The question is which strain along [001] under uniaxial stress gives Cu3SbSe4 (I-42m) a volume per atom of 22.75 Å³, allowing 0.01 Å³. It is settled by r2SCAN calculations in VASP 6.6.1. Runs exist for -1, 0, +1 and +2 % only.

At 0 %, the starting point, the result is 22.65 Å³. It is known that stretching a crystal usually gives it more volume. With the current value too low, the next run uses +1 % and yields 22.70 Å³.

A straight line through the last two runs reaches the target at about +2.0 %. The nearest available setting is +2 %, which gives 22.75 Å³. That result meets the target of 22.75 Å³ within the tolerance, so no further runs are needed.